The aim is to find, among 15 crystals that contain magnesium, one with a mean nearest-neighbour distance of 2.063 Å (tolerance 0.050 Å). Each candidate is calculated in turn with MACE-MPA-0 in MACE. Known beforehand for each candidate is its mean atomic mass:

| candidate | structure | mean atomic mass (u) |
|---|---|---|
| Mg2SiGeO6 | Cc | 24.5 |
| Mg4Si3SnN8 | P3m1 | 25.8 |
| MgZrAl2O6 | P4/mmm | 26.5 |
| MgAl4CdO8 | F-43m | 26.6 |
| CaMgAl8Co2 | Cmmm | 33.2 |
| MgAlInO4 | Imma | 32.9 |
| MgNb2O5 | Cmcm | 36.3 |
| MgZn3O4 | P4/mmm | 35.6 |
| CaMgCuO3 | Imm2 | 29.3 |
| MgAl2O4 | Imma | 20.3 |
| MgSn | Pmmn | 71.5 |
| RbYMg4As4 | P2/m | 57.1 |
| MgV2ZnF10 | C2 | 27.3 |
| Mg14CdSb | P-6m2 | 35.9 |
| Y2Mg3Bi4 | P-43m | 120.7 |

Previous results for crystals that contain magnesium say that a higher mean atomic mass mostly means a larger mean nearest-neighbour distance, at least within this group. The search relies on that.

The first run, for Mg4Si3SnN8, gives 1.846 Å.

Too low, so next a crystal with a higher mean atomic mass: MgNb2O5 (36.3 u), which gives 1.959 Å.

Since the value is too low, a higher mean atomic mass is needed. RbYMg4As4, with 57.1 u, gives 2.744 Å.

Nothing found. Going by the data collected and the rule the search follows, the window for mean atomic mass is 36.3 u to 57.1 u, and no remaining candidate sits inside it. The nearest value came from MgNb2O5: 1.959 Å.